The question addressed here was at which strain along [001] under uniaxial stress the band gap of MgO (P4_2/mnm) would equal 3.41 eV to within 0.01 eV. It was answered with PBEsol calculations in Quantum ESPRESSO 7.5. The grid of settings comprised -2, -1, 0, +1 and +2 % only.

The first run, at 0 %, gave 3.39 eV. The value was too low. To establish which way to proceed, a second run was carried out at +2 %, with the result 3.33 eV. A straight line through the last two runs reached the target at about -0.7 %. The nearest available setting was -1 %, which gave 3.42 eV. The result met the target of 3.41 eV within the tolerance, so no further runs were made.